The target here is a mean nearest-neighbour distance of 2.531 Å for WMoSe4 (P-3m1), accepted within 0.001 Å. Runs at different values of the biaxial strain in the (0001) plane are calculated with PBE+D3(BJ) in VASP until one meets it. Calculations are possible at 0, +0.5, +1 and +1.5 %. Settings in between these values are not covered.

The first run, at +1.5 %, gives 2.542 Å. The next setting follows from the fact that stretching a crystal usually moves its atoms apart. Since the value so far is too high, the run is made at +0.5 %, and the result is 2.535 Å. The last two results define a straight line that reaches the target at about -0.07 %. Since the closest setting available is 0 %, the next run uses it and gives 2.532 Å. With this result inside the tolerance, the workflow stops, having used three runs in total.